Finding the share of Na replaced by Li at which Na2CO3 (C2/m) reaches a target mean nearest-neighbour distance

For Na2CO3 (C2/m), the share of Na replaced by Li is sought at which the mean nearest-neighbour distance comes to 1.6334 Å, with a tolerance of 0.0060 Å. Each run is a PBE calculation in SIESTA. Calculations are available only at 0, 25, 50 and 100 %.

The initial run is made at 0 % and gives 1.7008 Å. A value that is too high at the extreme setting of the range leaves only one direction open. The search continued with 25 % and obtained 1.6373 Å. This meets the target 1.6334 Å within the tolerance, and no further run is needed.